Question: at which strain along [001] under uniaxial stress does the density of InAuSn (Amm2) reach 9.775 g/cm³, within 0.005 g/cm³? Calculations with r2SCAN in VASP answer it. Runs are available only at -2, -1, 0, +1 and +2 %.

First run: +1 %, giving 9.723 g/cm³. The value so far is too low. Since stretching a crystal usually lowers its density, the next setting is 0 %. It gives 9.749 g/cm³.

A straight line through the two latest runs meets the target at about -1.0 %. At -1 %, the nearest setting, the run gives 9.772 g/cm³. This meets the target of 9.775 g/cm³. No further runs.